**Work function of TiNiGe2 (Pmn2_1) as a function of thickness of a film with (100) faces**

The question here is at which thickness of a film with (100) faces the work function of TiNiGe2 (Pmn2_1) reaches 4.371 eV, within 0.010 eV. We answer it with calculations using PBEsol in GPAW. Results can be looked up for the settings 3.9, 5.8, 7.7 and 9.7 Å, but not for any intermediate setting.

The search begins with a run at 9.7 Å. The result is 4.327 eV.

With the first run at the edge of the range and its value too low, there is just one direction left. We continue with 5.8 Å and obtain 4.525 eV.

With the target somewhere between the results at 5.8 Å and 9.7 Å, the next run goes to 7.7 Å and gives 4.365 eV.

That is close enough to the target of 4.371 eV, and the search ends after three runs.

The table below lists every run described above, in the order in which it was made.

| thickness (Å) | work function (eV) |
|---|---|
| 9.7 | 4.327 |
| 5.8 | 4.525 |
| 7.7 | 4.365 |